**Density of Hf6CoBi2 (P-62m) versus biaxial strain in the (0001) plane: search for a target value**

For Hf6CoBi2 (P-62m), the biaxial strain in the (0001) plane giving a density of 12.94 g/cm³ (within 0.04 g/cm³) is determined by PBE calculations in VASP. Runs can be made at -3, -1.5, 0, +1.5 and +3 % and at no other settings.

A first run at 0 % gives 13.27 g/cm³.

Because stretching a crystal usually lowers its density, a value that is too high points to the next setting, +3 %. It gives 12.92 g/cm³. This satisfies the target within tolerance, and the search ends.